# Finding the biaxial strain in the (111) plane at which BN (zinc blende) reaches a target volume per atom

The task is to bring the volume per atom of BN (zinc blende) to 6.05 Å³, within 0.03 Å³, by changing the biaxial strain in the (111) plane. Each run is an r2SCAN calculation in VASP. We can only run the calculation at -1.5, 0, +1.5 and +3 %. No other settings are available.

At 0 %, the first run gives 5.90 Å³. So far the result is too low. Because stretching a crystal usually gives it more volume, the next setting is +1.5 %. It gives 6.06 Å³. It is within the tolerance. So two runs were enough to reach the target.